Matching a required ionisation energy within films that contain germanium

This memo covers a search through 12 films that contain germanium for an ionisation energy of 9.848 eV, with a tolerance of 0.200 eV. I run PBE0@PBE calculations in GPAW on one candidate at a time. I did not relax the structures in this step. They had been relaxed with PBE beforehand.

I collected the band gap of the candidates from earlier calculations in the following table.

```
candidate         crystal structure                     film  band gap (eV)
Ge3SeO5(001)                      –  11 Å, Se at the surface            3.1
Si3Ge(11-20)                   P3m1          3.9 Å, H-capped            4.3
RuGeS(100)                   Pmn2_1                    7.4 Å            0.4
SiGeO4(010)                    Cmmm                    6.2 Å            5.0
CsGeBr3(11-20)                  R3m                   16.0 Å            3.5
Cs2GeF6(110)                  Fm-3m                   13.0 Å            8.9
Ge15Sb2N18(0001)                  –   8 Å, Sb at the surface            1.9
Ge5Te3SeS(010)                   Cm                    8.2 Å            1.9
HfGeTe4(110)                 Cmc2_1                   11.5 Å            1.6
CdGe2Te3(11-20)                   –  13 Å, Cd at the surface            1.5
GeSnN2(010)                    Ima2                   11.7 Å            1.9
Ge3SO5(001)                       –   11 Å, S at the surface            3.5
```

Among films that contain germanium, a larger band gap has mostly gone with a higher ionisation energy in earlier results, so I chose the next candidate on that basis.

I began with Ge3SO5(001). Its ionisation energy comes out as 8.189 eV. Below the target, so next comes SiGeO4(010), whose band gap is larger at 5.0 eV. It gives 9.733 eV. This crystal meets the criterion, so I stopped after two runs.